Finding the biaxial strain in the (100) plane that sets the volume per atom of Sr2ZrTiO6 (I4/m)

Which biaxial strain in the (100) plane gives Sr2ZrTiO6 (I4/m) a volume per atom of 12.6 Å³, within 0.1 Å³? Runs with PBEsol in VASP are used to find it. Runs are available only at -0.75, 0, +0.75 and +1.5 %.

Run one is at 0 % and gives 12.8 Å³.

The last result was too high. The next setting was chosen on the side indicated by a known effect. That effect is that stretching a crystal usually gives it more volume. With -0.75 %, the value is 12.6 Å³. This value lies close enough to the target of 12.6 Å³. The search is complete.